**Which of the crystals that contain lanthanum reaches the wanted volume per atom?**

Which of 9 crystals that contain lanthanum has a volume per atom of 11.406 Å³, within 0.700 Å³? We calculate the volume per atom one candidate at a time with PBE in Quantum ESPRESSO 7.5.

The following table gives the mean atomic mass, known in advance, for each candidate.

```json
[
  {"candidate": "LaYZr2O7 (Imma)", "mean atomic mass (u)": 47},
  {"candidate": "LaFeBi2O6 (R3)", "mean atomic mass (u)": 71},
  {"candidate": "La2TeO2 (I4/mmm)", "mean atomic mass (u)": 87},
  {"candidate": "Sr2LaIn (Heusler)", "mean atomic mass (u)": 107},
  {"candidate": "NaLaO2 (I4_1/amd)", "mean atomic mass (u)": 48},
  {"candidate": "La2AlFeO6 (P4/mmm)", "mean atomic mass (u)": 46},
  {"candidate": "La2Mg17 (P6_3/mmc)", "mean atomic mass (u)": 36},
  {"candidate": "SrLa4HgSe8 (I-4)", "mean atomic mass (u)": 105},
  {"candidate": "LaSbTe (P4/nmm)", "mean atomic mass (u)": 129}
]
```

Earlier results for crystals that contain lanthanum show that those with a higher mean atomic mass mostly have a larger volume per atom. We use this to guide the choice.

We begin with LaSbTe and obtain a volume per atom of 31.525 Å³. This is too high, so we move to a crystal with a lower mean atomic mass: NaLaO2, with 48 u. It gives 16.671 Å³. The result is too high. Next comes La2AlFeO6, whose mean atomic mass is lower at 46 u, and it yields 11.292 Å³. This is the crystal we look for, and no further candidates are needed.